Search over biaxial strain in the (001) plane for a target density of Zn5Hg3Se8 (Pm)

Which biaxial strain in the (001) plane gives Zn5Hg3Se8 (Pm) a density of 6.26 g/cm³ within 0.01 g/cm³? Calculations with PET-MAD-S 1.6 in UPET answer this. Runs are restricted to -1, 0, +1 and +2 %, with no intermediate settings possible.

The search begins at 0 %, with a result of 6.43 g/cm³. Because stretching a crystal usually lowers its density, a value that is too high points to +2 % as the next setting. That run gives 6.26 g/cm³. With the result this close to 6.26 g/cm³, within the tolerance, no further runs are needed. The search took two runs.